Which of the crystals of space group C2/m that contain oxygen reaches a target effective electron mass

The aim is to find, among 10 crystals of space group C2/m that contain oxygen, a crystal with an effective electron mass of 0.253 mₑ within 0.010 mₑ. Candidates are calculated one after another with PBEsol in ABINIT.

Earlier calculations give the minimum direct gap for every candidate, as shown in the table.

\begin{tabular}{lr}
\hline
candidate & minimum direct gap (eV) \\
\hline
TiZnO3 & 3.6 \\
Ga2In2GeO8 & 1.5 \\
HfTiSn2O8 & 2.0 \\
Li2CdSiO4 & 2.7 \\
Al2Ga2SiO8 & 3.4 \\
Li5SbO5 & 3.3 \\
LuGaO3 & 3.2 \\
Al2Ga2SnO8 & 2.8 \\
CaZnO2 & 3.0 \\
ScGaO3 & 3.5 \\
\hline
\end{tabular}

The choice here is guided by earlier results for crystals of space group C2/m that contain oxygen: a larger minimum direct gap mostly comes with a larger effective electron mass.

First in line is TiZnO3, with a calculated value of 1.428 mₑ. This is too high, so a crystal with a smaller minimum direct gap is tried next: Ga2In2GeO8, whose minimum direct gap is 1.5 eV. It gives 0.234 mₑ. Since the value is too low, we turn to HfTiSn2O8, with a larger minimum direct gap of 2.0 eV. The result is 0.491 mₑ. No match was found. The expected minimum direct gap lies between 1.5 eV and 2.0 eV, based on the results collected and on the rule that steered the search. None of the candidates not yet tried falls inside this interval. The one that came closest was Ga2In2GeO8, with 0.234 mₑ.